This section finds the strain along [110] under uniaxial stress that gives ScInN2 (P4/mmm) a volume per atom of 12.192 Å³. The tolerance is 0.007 Å³. PW91 calculations in VASP are used. The choice of setting is limited to -3, -2, -1 and 0 %.

At 0 %, the first run gives 12.329 Å³. The current result is too high. It is known that stretching a crystal usually gives it more volume. This points to -1 %, which gives 12.279 Å³.

From a straight line through the last two points, the target lies at about -2.7 %. The run at -3 % gives 12.190 Å³. This lies within the tolerance. The search stops here, after three runs.